## Finding the biaxial strain in the (11-20) plane that gives AlIn2P3 (P3m1) a chosen density

I tried to determine the biaxial strain in the (11-20) plane at which AlIn2P3 (P3m1) reaches a density of 3.899 g/cm³, allowing a deviation of 0.008 g/cm³. All runs were done with PBE in VASP. Only -1, 0, +1 and +2 % could be used as settings in my runs.

My first run, at 0 %, gave 3.954 g/cm³.
The value so far was too high. Since stretching a crystal usually lowers its density, I moved to +1 %, which gave 3.901 g/cm³.
The result is within the tolerance, which ended the search after two runs.